Calculations with PBEsol in VASP 6.6.1 are used to find the biaxial strain in the (001) plane at which the strain normal to the plane of Sc2AlInN4 (Pmmm) comes to 0.37 %, to within 0.07 %. Calculations are available only at -1.5, -0.75, +0.75 and +1.5 %.

Initially, a run is made at +1.5 %. It returns -0.71 %. So far the result is too low. It is known that a crystal that is stretched in a plane usually gets thinner across it. The search therefore moves to +0.75 %, and the result there is -0.37 %. On a linear estimate from the last two points, the target would be met at about -0.88 %. A run at -0.75 %, the nearest setting available, gives 0.37 %. This satisfies the tolerance. The search therefore ends, having required three runs in total.

The runs described above are listed below in the order in which they were carried out.

\begin{tabular}{lr}
\hline
strain (\%) & normal strain (\%) \\
\hline
1.5 & -0.71 \\
0.75 & -0.37 \\
-0.75 & 0.37 \\
\hline
\end{tabular}